### Finding the right biaxial strain in the (0001) plane for a target volume per atom of SiPbP2 (P3m1)

At what biaxial strain in the (0001) plane is the volume per atom of SiPbP2 (P3m1) equal to 26.511 Å³, within 0.070 Å³? We settle this with PBE+D3 calculations in CP2K. Calculations can be done at -1.6, -0.8, 0, +0.8 and +1.6 % and at no other settings.

Starting at −1.6 %, we obtain 25.458 Å³. So far the result is too low. We know that stretching a crystal usually gives it more volume. That points us to 0 %, and this run gives 26.190 Å³.

A straight line through the last two runs reaches the target at about +0.70 %. The nearest available setting is +0.8 %, and it gives 26.559 Å³. This is within the tolerance, and no further runs are needed.